I looked for the pressure at which CaSiO3 (cubic perovskite) has a density of 4.09 g/cm³, allowing 0.01 g/cm³ either way, using rigid-ion Morse in LAMMPS. Runs are possible only at the following settings: 0, 3, 6 and 9 GPa.

At 0 GPa, the first calculation gave 3.99 g/cm³. With the result too low, I relied on the fact that pressure raises the density. That points towards 3 GPa, which gave 4.04 g/cm³. A linear estimate from the last two runs places the target at about 6.0 GPa. I ran the nearest available setting, 6 GPa, and obtained 4.09 g/cm³. With this result the target is met within the tolerance, after three runs.